# The pressure at which Be (hcp) attains a chosen heat capacity at 300 K

The aim here is to find the pressure at which Be (hcp) has a heat capacity at 300 K of 15.33 J/(K·mol of atoms) to within 0.04 J/(K·mol of atoms). We address this with PET-OMAD-S in UPET. Runs are available at 0, 1.5, 3, 4.5 and 6 GPa and at no other settings.

Beginning at 0 GPa, we find 15.92 J/(K·mol of atoms). Because the first run was already at a limit of the range and came out too high, the remaining choices all fall on one side. 1.5 GPa was next in line and produced 15.66 J/(K·mol of atoms). A straight line through the last two runs reaches the target at about 3.4 GPa. The nearest available setting is 3 GPa, which gives 15.42 J/(K·mol of atoms). The direction was right, but the step was too small. A run at 6 GPa gives 15.02 J/(K·mol of atoms). Since the target falls between the values obtained at 3 GPa and 6 GPa, the next run was placed at 4.5 GPa, which yields 15.21 J/(K·mol of atoms). The target of 15.33 J/(K·mol of atoms) is bracketed by the results for 3 GPa and 4.5 GPa, adjacent settings, but both miss the tolerance. The best available choice is 3 GPa, giving 15.42 J/(K·mol of atoms). Drawing a straight line between the two results, the target would be reached at about 3.6 GPa.

The table below lists all of the runs described above, in the order in which they were carried out.

| pressure (GPa) | isobaric heat capacity at 300 K (J/(K·mol of atoms)) |
|---|---|
| 0 | 15.92 |
| 1.5 | 15.66 |
| 3 | 15.42 |
| 6 | 15.02 |
| 4.5 | 15.21 |